At which share of Te replaced by S does the lattice parameter a of GaSbTeSe2 (single layer) reach 3.87 Å, within 0.01 Å? Calculations with PBEsol in VASP 6.6.1 answer this. Runs are possible only at 0, 33.3, 66.7 and 100 %.

The first run is at 66.7 %. It gives 3.84 Å.

Too low. One point cannot show the direction. We try 33.3 % and get 3.87 Å. The value lies within the tolerance, so we stop.